At which biaxial strain in the (001) plane does the phonon-limited electron mobility at 300 K in the strained plane of ScAl2GaN4 (P-42m) reach 642.0 cm²/(V s), within 20.0 cm²/(V s)? We answer this with PBEsol calculations in Quantum ESPRESSO. For the mobility, the bands were fitted to HSE06 in VASP, and the electron–phonon couplings come from a GGA in Quantum ESPRESSO. The settings available for the runs are 0, +1.2, +2.4 and +3.6 %, and no others.

At 0 %, the first result is 412.6 cm²/(V s). The value from the first run, made at the extreme setting, is too low. With only one direction left, we take +2.4 % next. The result is 763.6 cm²/(V s).

A linear estimate based on the last two runs gives +1.6 %. Next is +1.2 %, the closest available setting, with a result of 635.7 cm²/(V s). The value lies within the tolerance of the target, so no further runs are needed.